I searched for the share of Li replaced by Na at which the Poisson's ratio of LiLuRhSb (F-43m) comes to 0.284, with a tolerance of 0.001, running r2SCAN in the unnamed plane-wave code. I can only run the calculations at 0, 33.3, 66.7 and 100 %, so the answer has to come from one of those settings.

First I tried 100 %. That gives 0.294.

With the first run placed at one end of the range of settings and its result too high, all remaining candidates lie on a single side. Among them, 33.3 % comes next, and it gives 0.284. Since this is within the tolerance, I ended the search here.